# Finding the biaxial strain in the (111) plane that sets the Fermi velocity of TaC (rock salt)

Worked exercise: using G0W0@PBEsol in VASP 6.6.1, determine the biaxial strain in the (111) plane for which the Fermi velocity of TaC (rock salt) equals 10.44 ×10⁵ m/s to within 0.01 ×10⁵ m/s. The crystal structures had been relaxed beforehand with r2SCAN. Only the settings -3.6, -2.4, -1.2 and 0 % can be computed. Intermediate values are not available.

Starting at 0 %, the result is 10.36 ×10⁵ m/s.

With the first run made at a limit of the range and its value too low, settings on only one side are left for consideration. -2.4 % is selected next. The result is 10.44 ×10⁵ m/s.

That result is close enough to the target of 10.44 ×10⁵ m/s, and the search ends after two runs.